The aim is to identify which of 13 crystals of two elements has a maximum zone-centre phonon frequency without LO shift of 1074 cm⁻¹, within 40 cm⁻¹. The maximum zone-centre phonon frequency without LO shift is calculated for one candidate at a time, using rVV10 in the unnamed plane-wave code.

The following table gives the mean nearest-neighbour distance of each candidate, taken from previous calculations.

```
candidate         mean nearest-neighbour distance (Å)
NbN (rock salt)                                  2.23
WSe2 (P6_3/mmc)                                  2.57
As2S3 (C2/m)                                     2.39
Bi3As (Cm)                                       2.93
WTe2 (P6_3/mmc)                                  2.77
Te2C (Pbcn)                                      1.93
CdCl2 (R-3m)                                     2.68
C11F7 (C2/m)                                     1.34
MoS2 (R3m)                                       2.44
MoS2 (P6_3/mmc)                                  2.44
BN (Fmm2)                                        1.45
SiS2 (Ibam)                                      2.16
HfSe2 (P6_3/mmc)                                 2.73
```

Among crystals of two elements, a larger mean nearest-neighbour distance has mostly been found together with a lower maximum zone-centre phonon frequency without LO shift in earlier results, and the search is directed accordingly. As2S3 is taken as the first candidate. The calculated maximum zone-centre phonon frequency without LO shift is 323 cm⁻¹. Since the result falls short of the target, the next candidate should have a smaller mean nearest-neighbour distance. Te2C, at 1.93 Å, is selected and yields 1060 cm⁻¹. At 1060 cm⁻¹, the value for Te2C is sufficiently close to 1074 cm⁻¹, completing the search after two runs.